Question: which of 9 crystals of space group R3 that contain oxygen has a lattice parameter c of 14.6365 Å, within 0.0600 Å? The lattice parameter c is calculated with LDA in GPAW 26.7.0, one candidate at a time. The mean atomic mass is known for all candidates and is given here.

```
candidate  mean atomic mass (u)
Zn4CdSnO6                  49.1
AlGa3O6                    33.2
MgZnGe2O6                  33.1
Mg2TiGeO6                  26.5
TiCd2SnO6                  48.7
Al3InO6                    29.2
MgZnSn2O6                  42.3
Zn2SiSnO6                  37.4
MgZnSi2O6                  24.2
```

Among crystals of space group R3 that contain oxygen, those with a higher mean atomic mass mostly have a larger lattice parameter c. The search uses this.

MgZnSn2O6 is calculated first. It gives 13.8836 Å. Too low. Next is a crystal with a higher mean atomic mass, TiCd2SnO6 at 48.7 u. Result: 14.6231 Å. That matches 14.6365 Å. Search done after two runs.